# Finding the shear strain between [001] and [110] that gives InP (zinc blende) a chosen minimum direct gap

Which shear strain between [001] and [110] gives InP (zinc blende) a minimum direct gap of 0.434 eV? We accept any result within 0.010 eV. To find out, we run PBEsol calculations in Elk. The structures used here were not relaxed with the same method. They were relaxed beforehand with HSE06. Keep in mind that only a few settings are available. They are 0, +2.25, +4.5 and +6.75 %.

We begin at +4.5 %. The first run gives 0.345 eV. We are too low. A single run cannot show the right direction. The second run, at 0 %, gives 0.503 eV.

The last two runs define a straight line. That line hits the target near +2.0 %. We run at +2.25 %, the nearest setting, and obtain 0.428 eV. We have hit the target within the tolerance. The search is over.